We searched 12 crystals of three elements for one with an electronic permittivity of 8.346, within 0.200, computing the electronic permittivity of each candidate in turn with PBE in VASP.

From earlier calculations, the candidates have the following values of band gap.

| candidate | band gap (eV) |
|---|---|
| ZrPtSi (half-Heusler) | 1.34 |
| Al4AsP3 (Amm2) | 1.35 |
| Ca2SnO4 (Pbam) | 2.71 |
| PbIF (P4/nmm) | 2.29 |
| Na3SbS4 (P-42_1c) | 1.92 |
| ZrTi2O6 (C222) | 3.63 |
| NaTaO3 (cubic perovskite) | 2.27 |
| LiCuCl2 (P3m1) | 1.44 |
| BaSrF4 (P4/mmm) | 6.42 |
| Li8Se3O (Pm-3m) | 2.43 |
| Li8SO3 (Pm-3m) | 3.30 |
| ScTaO4 (P-4m2) | 2.57 |

The choice is guided by earlier results for crystals of three elements, in which a larger band gap mostly came with a lower electronic permittivity. Starting with Na3SbS4, we obtain 4.628. The result is under the target, so the next choice was Al4AsP3, with its smaller band gap of 1.35 eV. It gives 8.461. With this the target of 8.346 is met within the tolerance, and this crystal is the answer.